## Screening crystals of three elements by their band gap

We are looking for a crystal among 9 crystals of three elements whose band gap is 5.5 eV to within 0.2 eV. The band gap is calculated for one candidate after another, using r2SCAN0 in VASP. Before these calculations, the structures had been relaxed with another method, PBEsol.

We do not need to calculate the mean atomic mass, because it is already known for all candidates, and the table lists it.

```
candidate  structure  mean atomic mass (u)
CdHg4Se5         R3m                 131.0
Mg5SeS4          R3m                  32.9
Cs2SnBr6       Fm-3m                  96.0
SrTiO3        I4/mcm                  36.7
SnSiO4        I4_1md                  35.1
LiScO2          Pnma                  21.0
Si2SnC3         P3m1                  35.2
CdCN2           R-3m                  38.1
LiScO2      I4_1/amd                  21.0
```

A useful guide here comes from earlier results for crystals of three elements. In these, a higher mean atomic mass is mostly found together with a smaller band gap, and we chose candidates accordingly.

Our first choice is Si2SnC3, with a calculated band gap of 2.4 eV. This is too low, so we next take a crystal with a lower mean atomic mass: LiScO2 (Pnma), whose mean atomic mass is 21.0 u. It gives 7.1 eV. That lies above the target, so we move to SnSiO4, which has a higher mean atomic mass of 35.1 u. The calculation gives 5.6 eV. With this result the crystal meets the requirement, and the search stops.